Matching a target band gap across crystals that contain arsenic

We search 12 crystals that contain arsenic for one with a band gap of 1.647 eV, within 0.050 eV, and calculate each candidate in turn with r2SCAN+D3(BJ) in GPAW 26.7.0. All structures come from a prior relaxation with PBEsol.

For each candidate we already know the mean atomic mass, as listed below.

| candidate | structure | mean atomic mass (u) |
|---|---|---|
| Al3GaAs2P2 | P-4m2 | 45.3 |
| LiAsSe2 | Cc | 60.0 |
| Ga6Sb2AsP3 | P1 | 69.1 |
| AlB2AsP2 | I-4m2 | 30.9 |
| Al2Ga2AsP3 | Pm | 45.2 |
| AlGa2As3 | P3m1 | 65.2 |
| Ga2In2AsP3 | Pm | 67.1 |
| Ga3SbAsP | Cm | 72.8 |
| Ga2AsP | P-4m2 | 61.3 |
| Al3Ga3As2P4 | Cm | 47.0 |
| AlGa2In2As5 | C2 | 77.1 |
| SnAs | rock salt | 96.8 |

For crystals that contain arsenic, earlier results link a higher mean atomic mass to a smaller band gap in most cases, and we pick candidates accordingly.

1. First comes Al3GaAs2P2, with a result of 1.845 eV.
2. The result is too high. Next comes Al3Ga3As2P4, whose mean atomic mass is higher at 47.0 u, and it yields 1.691 eV.

This crystal meets the target of 1.647 eV, so the search ends after two runs.